## A crystal with a given band gap among crystals that contain indium

Which of 9 crystals that contain indium has a band gap of 3.41 eV, within 0.10 eV? The band gap is calculated with r2SCAN0 in VASP, one candidate at a time. Before these calculations, all structures were relaxed with a different method, PBEsol. Each candidate comes with its mean atomic mass, which is already known:

```
candidate          mean atomic mass (u)
Al3InP4 (Amm2)                    39.96
InSe (Pnnm)                       96.90
Ga3In3AsP5 (Cm)                   65.29
MgAlInO4 (R3m)                    32.87
ScInCu2O4 (C2/m)                  43.86
Y2InN3 (P-3m1)                    55.78
Ga2InAs3 (P3m1)                   79.84
ScInO3 (P6_3/mmc)                 41.55
ScGa2InO6 (P3m1)                  39.52
```

Earlier results hold a useful trend for crystals that contain indium. Their band gaps mostly fall as their mean atomic masses rise, so a higher mean atomic mass points to a smaller band gap, and this guides the choice.

Starting with ScInCu2O4, the band gap comes out as 3.52 eV.

This is too high, so the next candidate has a higher mean atomic mass: Y2InN3, at 55.78 u. It gives 3.36 eV.

This crystal is the one sought, and the search ends.